**Si2Ge5C (P3m1): adjusting biaxial strain in the (0001) plane to obtain a required mean nearest-neighbour distance**

This brief records a search for the biaxial strain in the (0001) plane that brings the mean nearest-neighbour distance of Si2Ge5C (P3m1) to 2.2469 Å, to within 0.0010 Å, using PET-OMat-S as implemented in UPET. Calculations are available only at the following settings: -1, -0.5, 0, +0.5 and +1 %.

At -0.5 %, the initial calculation yields 2.2449 Å.
At this stage the result is too low. It is known that stretching a crystal usually moves its atoms apart. The search therefore moves to 0 %, where the value is 2.2502 Å.
Although the target of 2.2469 Å lies between the results for the neighbouring settings -0.5 % and 0 %, neither is within the tolerance. The closest result belongs to -0.5 %, namely 2.2449 Å. By linear interpolation, the target would be reached at approximately -0.31 %.